Calculations with r2SCAN in GPAW 26.7.0 are used to determine the number of layers at which CdCl2 (R-3m) has a minimum direct gap of 4.23 eV, within 0.02 eV. Structural relaxation preceded the calculations and was carried out with PBE+D3(BJ). Calculations are available only at 1, 2, 3 and 4 layers, so the question can be answered only for these settings.

For the first run, at 3 layers, the value obtained is 4.29 eV. With the result above the target and no direction yet known, a second run at 2 layers is needed. It gives 4.38 eV.

Because the last change led away from the target, the next setting, 4 layers, lies on the other side. It gives 4.24 eV. This lies within the tolerance, and the search ends.